**Finding the biaxial strain in the (0001) plane that gives MoTeSe (P-6m2) the minimum direct gap we want**

The question here is simple: which biaxial strain in the (0001) plane gives MoTeSe (P-6m2) a minimum direct gap of 0.710 eV, to within 0.020 eV? We answer it step by step with rev-vdW-DF2 calculations in VASP. You cannot pick any setting you like, though. A run can be carried out at -2, -1, 0, +1 and +2 % only.

At 0 %, the first run comes out at 0.598 eV. Too low, then. One run alone does not show the direction, so we also run at +1 %, which gives 0.502 eV. A straight line through the last two runs reaches the target at about -1.2 %. The nearest setting available is -1 %, which gives 0.704 eV. This lies within the tolerance, so the search is finished after three runs.